The aim is to find the biaxial strain in the (001) plane at which MgF2 (rutile) has a band gap of 7.66 eV to within 0.01 eV. Each run is an r2SCAN calculation in GPAW. The geometries come from a prior relaxation with PBE. Runs are restricted to -2, -1, 0, +1 and +2 %, with no intermediate settings possible.

The first run, at +1 %, gives 7.73 eV.

The value is too high, but a single point gives no direction. At -1 % the result is 7.87 eV.

A straight line through the last two runs reaches the target at about +2.0 %. The nearest available setting is +2 %, which gives 7.66 eV.

This meets the target within the tolerance, which ends the search.